### Adjusting the pressure to set the volume per atom of In7Au4Sb (Amm2)

For In7Au4Sb (Amm2), the question is which pressure brings the volume per atom to 22.80 Å³, within 0.06 Å³. Runs with PBEsol in VASP settle it. Calculations are available only at the following settings: 0, 1, 2, 3 and 4 GPa.

The first run, at 1 GPa, gives 23.34 Å³. The value so far is too high. Since pressure lowers the volume per atom, the next setting lies on the side that corrects this, and it is 3 GPa. It gives 22.78 Å³. This is close enough to the target, and no further run is needed.